This memo tracks a search over 14 crystals of space group R3m that contain phosphorus. Target Young's modulus: 199 GPa, within 4 GPa. Runs use PET-OMat-S in UPET 0.3.1, one crystal at a time. The candidates and their volume per atom, as found in earlier calculations, are as follows.

| candidate | volume per atom (Å³) |
|---|---|
| Al2PN | 15.21 |
| K4MgAsP | 38.50 |
| GaIn2B2P5 | 18.94 |
| Al4SbAsP2 | 23.62 |
| Ti2AlNi2P | 14.69 |
| ZnAlPS | 20.53 |
| In2SbP | 31.36 |
| GaIn4As3P2 | 27.23 |
| Ga4SbAsP2 | 23.77 |
| AlGa2In2P5 | 23.04 |
| SrZrPI | 27.54 |
| Ga8SbAs2P5 | 22.63 |
| In4SbAsP2 | 29.63 |
| AlGa4As2P3 | 21.96 |

Guide for the choice: among crystals of space group R3m that contain phosphorus, a larger volume per atom has mostly come with a lower Young's modulus in earlier results. First candidate: Ga8SbAs2P5. Its Young's modulus is 101 GPa. Below target. Next candidate: Ti2AlNi2P, whose volume per atom is smaller at 14.69 Å³. Result: 197 GPa. The target was 199 GPa. This crystal meets it, so the search stops.